Selecting from crystals of space group R-3m by maximum zone-centre phonon frequency without LO shift

Which of 10 crystals of space group R-3m reaches a maximum zone-centre phonon frequency without LO shift of 400.44 cm⁻¹, within 20.00 cm⁻¹? We answer this with PET-OMAD-S in UPET 0.3.1, calculating one candidate at a time.

Earlier calculations give the bulk modulus of each candidate, listed below.

| candidate | bulk modulus (GPa) |
|---|---|
| Nb4CN3 | 285.18 |
| K4PBr | 10.46 |
| Zr2AlRh4Pb | 155.73 |
| Y2ScGaN4 | 180.21 |
| Zr4NbN5 | 252.55 |
| LaOF | 110.73 |
| Zn2TeSe | 63.91 |
| Hf5CN4 | 258.11 |
| Rh2W2C | 285.90 |
| Li4AgCl5 | 36.02 |

This trend holds for crystals of space group R-3m in earlier results: as the bulk modulus gets higher, the maximum zone-centre phonon frequency without LO shift mostly gets higher. It guides which candidate comes next. The search begins with Rh2W2C, which gives 742.43 cm⁻¹. Since the value is too high, we move to a lower bulk modulus and calculate LaOF (110.73 GPa), which yields 395.16 cm⁻¹. That matches the target of 400.44 cm⁻¹ within the tolerance, and the search ends after two runs.